I looked for the biaxial strain in the (001) plane that brings the density of HfSi2SnO8 (Pm) to 6.554 g/cm³, within 0.010 g/cm³, using CHGNet 0.3.0+D3(BJ) in the chgnet package. For reference, the setup only allows runs at 0, +1, +2 and +3 %.

The first run, at 0 %, gives 6.624 g/cm³.

The value so far is too high. Since stretching a crystal usually lowers its density, the next setting to try is +2 %, which gave 6.526 g/cm³.

Drawing a straight line through the last two results puts the target at roughly +1.4 %. The closest available setting, +1 %, gives 6.576 g/cm³.

No setting hits the target here. +1 % and +2 % are neighbours, and 6.554 g/cm³ lies between their results, but neither lands within the tolerance. The closest is +1 %, with 6.576 g/cm³. A straight line between the two results reaches 6.554 g/cm³ at about +1.4 %.